We have 11 films that contain antimony and want one with an electron affinity of 4.57 eV, give or take 0.04 eV. The electron affinity is calculated with PBEsol, using GPAW, for one crystal at a time. The table below lists the mean nearest-neighbour distance of each candidate, taken from earlier calculations.

```
candidate	crystal structure	film	mean nearest-neighbour distance (Å)
Ga5SbAs4(100)	Imm2	8.1 Å	2.469
AlInSbAs(11-20)	P3m1	8.7 Å	2.540
BiSbTe2Se(010)	Cm	4.3 Å	2.708
AlBSbN(11-20)	P3m1	5.1 Å	1.757
Ge2Sb2Te5(010)	Cm	6.0 Å	2.753
CaCd2Sb2(10-11)	P-3m1	10.6 Å	2.867
Be3Si3SbP5(11-20)	–	11 Å, Sb at the surface	2.172
AlBSbAs(11-20)	R3m	7.7 Å	2.192
KAg2SbTe4(100)	I-42m	11.0 Å	2.808
GaIn2Sb3(010)	Imm2	20.3 Å	2.709
ScPdSb(110)	half-Heusler	4.4 Å	2.577
```

Among films that contain antimony, a larger mean nearest-neighbour distance has mostly gone with a smaller electron affinity in earlier results. This tells us where to look first.

1. We start with CaCd2Sb2(10-11). Its electron affinity is 3.90 eV.
2. The result is below the target, so the next candidate should have a smaller mean nearest-neighbour distance. We take AlBSbAs(11-20), whose mean nearest-neighbour distance is 2.192 Å, and get 4.45 eV.
3. A straight line through the last two results puts the target at a mean nearest-neighbour distance of about 2.045 Å. Of the candidates left, Be3Si3SbP5(11-20) comes nearest, with 2.172 Å, and it gives 4.76 eV.

After three runs, the search ends without a match. The results so far, together with the rule that guided the search, place the wanted crystal at a mean nearest-neighbour distance between 2.172 Å and 2.192 Å, but none of the untried candidates falls in that range. The closest result was that of AlBSbAs(11-20), at 4.45 eV.